Which of 16 crystals that contain tin has a minimum direct gap of 0.83 eV, within 0.10 eV? The minimum direct gap is calculated with LDA (VWN) in FLEUR, one candidate at a time. Prior to these calculations, all structures had been relaxed with r2SCAN+rVV10. Known mean atomic masses of the candidates:

| candidate | mean atomic mass (u) |
|---|---|
| SnSb2Te4 (R-3m) | 124.7 |
| SnPbF4 (C222_1) | 67.0 |
| CdSnO2 (P4mm) | 65.8 |
| Ge3SnTeSe3 (Pm) | 87.6 |
| PtSnS4 (P2/m) | 73.7 |
| SnS (Pnma) | 75.4 |
| SnSe (Pnma) | 98.8 |
| SnPbF4 (P4/nmm) | 67.0 |
| GeSnSeS (P2_1/m) | 75.6 |
| SnPbSeS (Amm2) | 109.2 |
| SnS2 (P6_3mc) | 60.9 |
| GeSnTeSe (Pm) | 99.5 |
| SnICl (Pnma) | 93.7 |
| SnS (Cmcm) | 75.4 |
| Sn3TeSe5 (R3) | 97.6 |
| SnO (Pmn2_1) | 67.4 |

Among crystals that contain tin, earlier results indicate that a higher mean atomic mass mostly goes with a smaller minimum direct gap. The choice of candidates was guided by this.

The search begins with GeSnTeSe, which gives 0.61 eV. Since the result is too low, SnICl follows, its mean atomic mass being lower at 93.7 u. It gives 2.30 eV. By the linear estimate, the mean atomic mass should be about 98.7 u. Nearest among the remaining crystals: SnSe, 98.8 u, giving 0.86 eV. The crystal sought is therefore this one. No further candidates were examined.